The question for VMoP2I2 (P-6m2) is this: at which pressure does its density come to 5.46 g/cm³, within 0.01 g/cm³? Calculations with rev-vdW-DF2 in VASP 6.6.1 will tell us. The calculations, however, can be carried out only at 0, 0.5, 1 and 1.5 GPa, so any answer has to come from among these settings.

Starting at 0 GPa, we obtain 5.37 g/cm³. So far the result is too low. Physics tells us that pressure raises the density, and following that hint we move to 1 GPa, where the value comes out at 5.54 g/cm³. A linear estimate from the last two runs places the target near 0.53 GPa. The nearest setting we can use is 0.5 GPa, and there the calculation gives 5.46 g/cm³. That falls within the tolerance, so no further runs are needed, and the search is complete after three runs.